Which of 11 crystals of two elements has a mean nearest-neighbour distance of 1.8358 Å, within 0.0400 Å? To find out, I calculated the mean nearest-neighbour distance of the candidates one at a time with PET-MAD-S 1.6+D3(BJ) in UPET. The mean atomic mass is already known for every candidate and is listed below:

```
candidate  structure  mean atomic mass (u)
Sb2Se3          Pnma                  96.1
LiH        rock salt                   4.0
Si3N4           P31c                  20.0
Al2O3           Pbcn                  20.4
TaAs          I4_1md                 127.9
BiBr3         P2_1/c                 112.2
CdS         wurtzite                  72.2
HfO2            Pa-3                  70.2
InSe           P-6m2                  96.9
CdSe        wurtzite                  95.7
SiH            P-3m1                  14.5
```

To choose the next candidate, I relied on earlier results for crystals of two elements: those with a higher mean atomic mass mostly show a larger mean nearest-neighbour distance.

1. For CdSe, the first candidate, the result was 2.6389 Å.
2. This value is too high. A lower mean atomic mass was called for, so I chose Si3N4, at 20.0 u, which gave 1.7233 Å.
3. On a straight line through the two latest results, the target corresponds to a mean atomic mass of about 29.3 u. Among the remaining crystals, Al2O3 is closest at 20.4 u. It gave 1.8549 Å.

That result identifies the crystal I was looking for, and no further candidates were examined.